## Memo: share of Ti replaced by Hf needed to reach a target density for ZrTi3N4 (C2/m)

To find the share of Ti replaced by Hf that brings the density of ZrTi3N4 (C2/m) to 6.01 g/cm³ (within 0.30 g/cm³), a series of PBE calculations was run in CP2K 2026.2. Runs are available only at 0, 33.3, 66.7 and 100 %.

Run 1 was made at 33.3 % and gave 8.14 g/cm³. Since the value is too high and the direction is not yet known, a second run was made at 66.7 %. It gives 10.18 g/cm³. Reversing direction to 0 % yields 5.88 g/cm³. Since this is within tolerance, the search ends after three runs. Between the runs, interpolation puts exactly 6.01 g/cm³ at about 1.9 %.